**Which share of Hf replaced by Zr gives HfO2 (Pca2_1) the wanted lattice parameter a**

For HfO2 (Pca2_1), the share of Hf replaced by Zr giving a lattice parameter a of 5.274 Å within 0.004 Å is sought by calculation (MACE-MPA-0, MACE 0.3.16). Settings that can be run are limited to 0, 25, 50, 75 and 100 %.

At 75 % the first run gives 5.317 Å.

The value is above the target, and the direction is not yet known. Second run at 25 % gives 5.272 Å.

The target was 5.274 Å, and this result is within tolerance. Done.

Interpolation between runs puts exactly 5.274 Å at about 27.2 %.